### Biaxial strain in the (001) plane as a control on the volume per atom of BaSrTi2O6 (Fm-3m)

This search looks for the biaxial strain in the (001) plane that brings the volume per atom of BaSrTi2O6 (Fm-3m) to 12.777 Å³ within 0.010 Å³. All runs use MACE-MPA-0 in MACE. The available settings were limited to 0, +0.5, +1 and +1.5 %.

With the setting at 0 %, the first result is 12.699 Å³. With the value too low, the choice of the next setting follows from the fact that stretching a crystal usually gives it more volume. It is +0.5 %, with a result of 12.779 Å³. This is within the tolerance, and the search ends after two runs. For exactly 12.777 Å³, interpolation between the runs gives about +0.487 %.